## Transverse strain of TiN (rock salt) as a function of strain along [001] under uniaxial stress

The question here is at which strain along [001] under uniaxial stress the transverse strain of TiN (rock salt) comes within 0.030 % of 0.151 %. I answered it with MEAM calculations in LAMMPS. Calculations are possible at -2, -1, +1 and +2 % only, and at no other setting.

A first calculation at -2 % gives 0.273 %. The current value is too high. From physics, a crystal that is stretched in one direction usually shrinks across it. The next setting is therefore +1 %, and there the value is -0.129 %.

Taking the last two runs and joining them by a straight line gives about -1.1 % for the target. Running -1 %, the closest available, gives 0.134 %. This is within the tolerance, so I ended the search here.